This study seeks the biaxial strain in the (0001) plane that brings the band gap of ScInN2 (R-3m) to 1.040 eV, within 0.010 eV, by means of PBEsol calculations with VASP. In the present work, only the settings -1, 0, +1 and +2 % were accessible to calculation.

We begin at 0 %, which gives 0.953 eV.

The value lies below the target. To establish the direction of change, a second run at -1 % is made, giving 0.867 eV.

The straight line through the preceding two runs meets the target at roughly +1.0 %. At the nearest available setting, +1 %, the result is 1.033 eV.

The result agrees with the target of 1.040 eV within the tolerance, which concludes the search.